At what biaxial strain in the (100) plane does the volume per atom of ZrTiSi4 (C2/m) reach 14.97 Å³, to within 0.03 Å³? We answer this with PBEsol calculations in Quantum ESPRESSO. Since calculations could be done at -1.6, -0.8, 0, +0.8 and +1.6 % only, the question must be answered among these values.

Starting at 0 %, we find 15.14 Å³.

The value so far is too high. Since stretching a crystal usually gives it more volume, the next setting to try is -0.8 %, which gives 14.99 Å³.

The result is therefore acceptable and no further runs are needed.